Question: at which biaxial strain in the (0001) plane does the Fermi velocity of PtSn (NiAs type) reach 8.93 ×10⁵ m/s, within 0.07 ×10⁵ m/s? We answer this with PBE calculations in CP2K. Runs are only possible at -3.6, -2.4, -1.2 and 0 %.

We start at -3.6 %. The result is 7.95 ×10⁵ m/s. The opening run used one end of the settings. Its value is below what we want. Only the settings on one side can help now. With -2.4 %, the result is 8.73 ×10⁵ m/s. The last change helped but did not reach the target. We go further, to -1.2 %, and get 9.06 ×10⁵ m/s. -2.4 % and -1.2 % are neighbours among the available settings. Their results bracket the target of 8.93 ×10⁵ m/s. Neither result is close enough. The better of the two is -1.2 %, which gives 9.06 ×10⁵ m/s. On a straight line between them, the target would sit at about -1.7 %.

The runs above are summed up in the next table. Rows follow the order of the runs.

| strain (%) | mean Fermi velocity (×10⁵ m/s) |
|---|---|
| -3.6 | 7.95 |
| -2.4 | 8.73 |
| -1.2 | 9.06 |